**Which crystal to pick among crystals of space group P4/mmm that contain oxygen for a target elastic constant C11**

The goal here is to find, among 13 crystals of space group P4/mmm that contain oxygen, one with an elastic constant C11 of 215.22 GPa, within 6.00 GPa. Candidates were calculated one after another with MACE-MPA-0 in MACE. Previous calculations already provide the formation energy for all candidates. They are collected in the table.

| candidate | formation energy (eV/atom) |
|---|---|
| Ba2ScBiO6 | −2.507 |
| CaHf2PbO6 | −3.051 |
| Sr3Hf2TaO9 | −3.363 |
| PdGeO2 | −0.481 |
| Pt2SeO | 0.367 |
| BaCaHg2O4 | −1.517 |
| Ba2Sn3PbO9 | −2.054 |
| SrTiAl2O6 | −2.747 |
| NaLaPb2O6 | −1.688 |
| CaSnSO2 | −1.631 |
| SrCaSn2O6 | −2.285 |
| SrZnO2 | −1.900 |
| SrCaHf2O6 | −3.464 |

Among crystals of space group P4/mmm that contain oxygen, a higher formation energy has mostly gone with a lower elastic constant C11 in earlier results, and the search uses this. The first candidate is SrZnO2, whose elastic constant C11 comes out at 180.46 GPa. The result lies below the target. We therefore moved to a lower formation energy and tried Ba2ScBiO6 (−2.507 eV/atom), which gives 216.90 GPa. The search is finished: this is the crystal that was sought, found after two runs.